## Screening films with (11-20) faces by surface energy

Which of 10 films with (11-20) faces has a surface energy of 0.41 J/m², within 0.10 J/m²? We calculate the surface energy candidate by candidate with r2SCAN in VASP 6.6.1. Earlier calculations give the mean nearest-neighbour distance for every candidate, as the following table shows.

```
candidate,crystal structure,film,mean nearest-neighbour distance (Å)
Hf2TiCN2(11-20),P3m1,6.3 Å,2.0738
MgCdSe2(11-20),R3m,4.3 Å,2.5182
Cd2TeS(11-20),R3m,8.7 Å,2.5763
Cd2HgTe2Se(11-20),P3m1,6.8 Å,2.7085
ZrHf2CN(11-20),R3m,4.9 Å,2.1126
GaInAs2(11-20),P3m1,6.2 Å,2.4872
HfSiC2(11-20),P3m1,5.0 Å,1.9066
MgSiN2(11-20),R-3m,5.7 Å,1.8308
GaAgO2(11-20),R-3m,4.5 Å,1.9214
CdPb4Te4S(11-20),R3m,6.6 Å,2.8541
```

Among films with (11-20) faces, a larger mean nearest-neighbour distance has mostly gone together with a lower surface energy in earlier results, and the search makes use of this.

For HfSiC2(11-20), the first candidate, we obtain a surface energy of 1.85 J/m².

This is too high, so we take a crystal with a larger mean nearest-neighbour distance next: GaInAs2(11-20), whose mean nearest-neighbour distance is 2.4872 Å. It gives 0.55 J/m².

A straight line through the last two results puts the target at a mean nearest-neighbour distance of about 2.5497 Å. Among the remaining candidates Cd2TeS(11-20) comes nearest (2.5763 Å), and it gives 0.26 J/m².

A straight line through the two latest results points to a mean nearest-neighbour distance near 2.5302 Å. Of the candidates left, MgCdSe2(11-20) (2.5182 Å) fits best. It gives 0.38 J/m².

This crystal matches the target of 0.41 J/m², and the search stops after four runs.